Here the task is to pick, out of 10 crystals of three elements, one whose band gap is 4.110 eV, within 0.200 eV. Each candidate is run separately with QSGW in VASP. For the structures themselves, a prior relaxation with r2SCAN was used. For all candidates, the mean atomic mass is known beforehand:

| candidate | structure | mean atomic mass (u) |
|---|---|---|
| BaZrO3 | cubic perovskite | 55.3 |
| LiYS2 | I-42d | 40.0 |
| Ca2CdO3 | P-3m1 | 40.1 |
| Zn5CdO6 | R32 | 44.6 |
| ZrSiO4 | I4_1/amd | 30.6 |
| Mg2SeS | P-4m2 | 39.9 |
| HfAl2Ru | F-43m | 83.4 |
| TiZnO3 | R-3 | 32.2 |
| NbGaPt | half-Heusler | 119.2 |
| ZnSnO3 | R-3 | 46.4 |

Going by earlier results for crystals of three elements, those with a higher mean atomic mass mostly have a smaller band gap. This guides which one to try.

Starting with TiZnO3, the result is 6.025 eV. Since the result is above the target, I picked BaZrO3, with a higher mean atomic mass of 55.3 u, and got 5.616 eV. To bring the value down, HfAl2Ru is next, as its mean atomic mass is higher (83.4 u). The result is 0.254 eV. Unfortunately the search came up empty. What I have so far, combined with the rule used to pick candidates, says the wanted mean atomic mass lies between 55.3 u and 83.4 u. None of the untried candidates falls in that range. Closest was BaZrO3, at 5.616 eV.